Search of crystals that contain silver for a given linear thermal expansion coefficient at 300 K

Target: a linear thermal expansion coefficient at 300 K of 17.2 ×10⁻⁶/K within 0.4 ×10⁻⁶/K, among 14 crystals that contain silver. Each candidate is calculated in turn with PBEsol in VASP.

Earlier calculations give the following values of bulk modulus for the candidates:

| candidate | structure | bulk modulus (GPa) |
|---|---|---|
| AlAg | Pmmn | 106.52 |
| Li3Ag | Cu3Au type | 27.66 |
| Ag2HgI4 | P-42m | 15.85 |
| ScAgSn | half-Heusler | 87.08 |
| Al2CuAg | R3m | 109.53 |
| AgInTe2 | R-3m | 62.20 |
| Al3Ag | Cu3Au type | 91.47 |
| AgPd3 | Cu3Au type | 180.27 |
| LiAgPtSn | F-43m | 115.48 |
| Ag3Rh | Cu3Au type | 149.14 |
| ScAgO2 | P6_3/mmc | 137.23 |
| Mg4Ag4BiSb3 | P-43m | 65.49 |
| MgAgBi | half-Heusler | 59.53 |
| Al2CuAg | P2/m | 111.53 |

For crystals that contain silver, earlier results link a higher bulk modulus mostly to a smaller linear thermal expansion coefficient at 300 K. The search uses this to choose candidates. The first candidate is ScAgO2, with a linear thermal expansion coefficient at 300 K of 6.4 ×10⁻⁶/K. Too low, hence a lower bulk modulus. MgAgBi, at 59.53 GPa, gives 16.8 ×10⁻⁶/K. The result is within the tolerance, and this crystal is the one sought.